To find the biaxial strain in the (001) plane that brings the volume per atom of CaPd2Ge2 (I4/mmm) to 18.99 Å³ (within 0.04 Å³), a series of r2SCAN calculations was run in VASP 6.6.1. Runs are available only at -1.5, 0, +1.5 and +3 %.

Run 1 was made at 0 % and gave 18.76 Å³.

So far the value is too low, and stretching a crystal usually gives it more volume. On that basis +1.5 % is next. Outcome: 18.98 Å³. The result meets the target (18.99 Å³) within tolerance. Search complete.